Task: among 8 crystals of space group Amm2 that contain nitrogen, locate one whose band gap lies within 0.050 eV of 1.097 eV. Each candidate gets its own r2SCAN+rVV10 calculation in the unnamed code.

The volumes per atom of the candidates come from earlier calculations and are listed below.

| candidate | volume per atom (Å³) |
|---|---|
| GaB2PN2 | 13.1 |
| B4AsN3 | 11.0 |
| Hf3Ge3N4O6 | 12.4 |
| InB2PN2 | 13.8 |
| B4SbN3 | 15.1 |
| InBPN | 16.9 |
| AlB2PN2 | 12.9 |
| Ga2PN | 18.0 |

Among crystals of space group Amm2 that contain nitrogen, a larger volume per atom mostly goes with a smaller band gap, according to earlier results. The search uses this to pick candidates.

Ga2PN goes first, with a band gap of 0.000 eV.

Below target, so a smaller volume per atom is next: InB2PN2 (13.8 Å³) gives 0.863 eV.

The linear estimate from the last two results points to a volume per atom near 12.7 Å³. The closest remaining candidate is AlB2PN2, at 12.9 Å³. Result: 1.111 eV.

That matches 1.097 eV, and the search ends with this crystal after three runs.